Finding a target band gap among crystals of space group P6_3/mmc

The task: among 10 crystals of space group P6_3/mmc, find a crystal with a band gap of 0.91 eV, within 0.06 eV. SIESTA with optB88-vdW calculates one candidate after another.

The following table collects the mean nearest-neighbour distance of the candidates, as earlier calculations give it.

\begin{tabular}{lr}
\hline
candidate & mean nearest-neighbour distance (Å) \\
\hline
WO2 & 2.0568 \\
Sn & 2.8886 \\
Ba3SbN & 2.9125 \\
Hf2GaC & 2.4423 \\
InAu2 & 2.8452 \\
BiF5 & 2.0247 \\
RbNiCl3 & 2.6212 \\
InCu2 & 2.6233 \\
NaSb & 3.0005 \\
SbF5 & 1.9067 \\
\hline
\end{tabular}

Earlier results for crystals of space group P6_3/mmc show that those with a larger mean nearest-neighbour distance mostly have a smaller band gap, and this guides the choice of the next candidate.

For Hf2GaC, the first candidate, the calculated band gap is 0.00 eV. Too low, so we pick a crystal with a smaller mean nearest-neighbour distance, namely WO2 at 2.0568 Å. It yields 0.95 eV. With this result, the search has found the crystal it needs.